We seek, among 11 cadmium-doped crystals, one whose substitution energy is 1.03 eV within 0.08 eV, calculating the substitution energy of one candidate at a time with rVV10 in the unnamed plane-wave code.

The table lists the distance to the site's neighbours of each candidate as obtained in earlier calculations.

| candidate | crystal structure | defect | mean distance to neighbours (Å) |
|---|---|---|---|
| GeSe | Pnma | Cd-doped, cell of 32 atoms | 2.6996 |
| Zn3In2Te6 | P3m1 | Cd-doped, cell of 33 atoms | 2.8560 |
| GeSb2Te2Se2 | R3m | Cd-doped, cell of 28 atoms | 2.9127 |
| GeSb4Te6S | P-3m1 | Cd-doped, cell of 48 atoms | 3.0998 |
| SnS2 | P6_3mc | Cd-doped, cell of 54 atoms | 2.6859 |
| Ge2Sb4Te7Se | Cm | Cd-doped, cell of 28 atoms | 3.0848 |
| BiSb5Te6Se3 | Cm | Cd-doped, cell of 30 atoms | 3.0178 |
| As2S3 | P2_1/c | Cd-doped, cell of 40 atoms | 2.5936 |
| GaS | R-3m | Cd-doped, cell of 28 atoms | 2.5685 |
| AlGe2SbTe5 | P3m1 | Cd-doped, cell of 36 atoms | 3.0605 |
| TiSe2 | CdI2 type | Cd-doped, cell of 27 atoms | 2.7772 |

The choice is guided by earlier results for cadmium-doped crystals, in which those with a larger distance to the site's neighbours mostly have a lower substitution energy.

First, Cd-doped GeSe. Result: -0.01 eV. Too low, so a crystal with a smaller distance to the site's neighbours is next: Cd-doped GaS, with distance to the site's neighbours 2.5685 Å. It gives 1.05 eV. The result matches the target 1.03 eV, so this is the crystal looked for. The search stops after two runs.